## Finding the right Fermi velocity among crystals that contain silver

Task: among 13 crystals that contain silver, find one with a Fermi velocity of 2.762 ×10⁵ m/s to within 0.200 ×10⁵ m/s. Candidates are calculated one after another with PBE in GPAW. All geometries had been relaxed with PBEsol before this step.

The mean atomic mass of each candidate is already known:

```json
[
  {"candidate": "Co3Ag (Pmmm)", "mean atomic mass (u)": 71},
  {"candidate": "AgW3 (R-3m)", "mean atomic mass (u)": 165},
  {"candidate": "Hf2Ag (I4/mmm)", "mean atomic mass (u)": 155},
  {"candidate": "AgAu2Sb (P-6m2)", "mean atomic mass (u)": 156},
  {"candidate": "Ag3Pt (Cu3Au type)", "mean atomic mass (u)": 130},
  {"candidate": "GaAgSO (P3m1)", "mean atomic mass (u)": 56},
  {"candidate": "CoCuAg2 (Pmm2)", "mean atomic mass (u)": 85},
  {"candidate": "Co2AgIr (P4/mmm)", "mean atomic mass (u)": 104},
  {"candidate": "AgMo3 (P4/mmm)", "mean atomic mass (u)": 99},
  {"candidate": "Ti2AlAg (I4/mmm)", "mean atomic mass (u)": 58},
  {"candidate": "MnAg3 (Cmmm)", "mean atomic mass (u)": 95},
  {"candidate": "ZnAg (CsCl type)", "mean atomic mass (u)": 87},
  {"candidate": "NbAg (Cmmm)", "mean atomic mass (u)": 100}
]
```

In earlier results for crystals that contain silver, those with a higher mean atomic mass mostly showed a higher Fermi velocity. So we lean on the mean atomic mass when choosing.

The first run is AgMo3, giving 3.350 ×10⁵ m/s.

Since the value exceeds the target, the next candidate is MnAg3, whose mean atomic mass is lower at 95 u. Its result is 5.325 ×10⁵ m/s.

That went the wrong way for MnAg3. Mean atomic mass clearly isn't the whole story, but the search goes on. Since the value exceeds the target, the next candidate is Co3Ag, whose mean atomic mass is lower at 71 u. Its result is 2.778 ×10⁵ m/s.

This one fits 2.762 ×10⁵ m/s within the tolerance, so the search ends here after three runs.